For AlGa3O6 (R3), the question is which biaxial strain in the (0001) plane gives a minimum direct gap of 5.62 eV, to within 0.06 eV. It is answered with GLLB-SC calculations in GPAW. The geometries used were relaxed with PBE in advance. No settings other than -3, -1.5, 0, +1.5 and +3 % are available for calculation.

First run: 5.39 eV at 0 %.

The result falls short of the target. To find the direction, a second run is made at +3 %, which gives 4.54 eV.

The straight line through the two most recent runs meets the target at about -0.8 %. At -1.5 %, the nearest setting, the result is 5.62 eV.

That meets the target of 5.62 eV within the tolerance, and the search stops after three runs.